The aim is to find, by calculation with PET-MAD-S 1.6+D3(BJ) in UPET 0.3.1, the biaxial strain in the (0001) plane for which the density of HgSe (P3_221) equals 8.698 g/cm³ within 0.010 g/cm³. Calculations are available at 0, +0.75, +1.5 and +2.25 % and at no other settings.

The first run, at +2.25 %, gives 8.446 g/cm³. So far the result is too low. It is known that stretching a crystal usually lowers its density, and this points the search toward +0.75 %. The value there is 8.609 g/cm³. A straight line through the last two runs reaches the target at about −0.07 %. The nearest available setting is 0 %, which gives 8.691 g/cm³. That is close enough to the target of 8.698 g/cm³, so no further run is needed.